# Step by step: setting the volume per atom of Ge3N4 (P31c) with the biaxial strain in the (0001) plane

For Ge3N4 (P31c), we want to find the biaxial strain in the (0001) plane at which the volume per atom comes to 12.453 Å³, within 0.030 Å³. We answer this with calculations using r2SCAN in VASP. Before we look for an answer, keep in mind that calculations can only be run at a fixed set of settings, namely -2, -1, 0, +1 and +2 %.

The search starts at -1 %, where the result is 12.261 Å³.

Let us use what we know from physics. The current value is too low, and stretching a crystal usually gives it more volume. That points us toward +1 %, and the calculation gives 12.603 Å³.

If we draw a straight line through the last two results, it meets the target at roughly +0.1 %. We take the closest available setting, 0 %, and get 12.434 Å³.

Because this is within the tolerance, the search is finished after three runs.

The following table gathers the runs we have just walked through, from first to last.

\begin{tabular}{lr}
\hline
strain (\%) & volume per atom (Å³) \\
\hline
-1 & 12.261 \\
1 & 12.603 \\
0 & 12.434 \\
\hline
\end{tabular}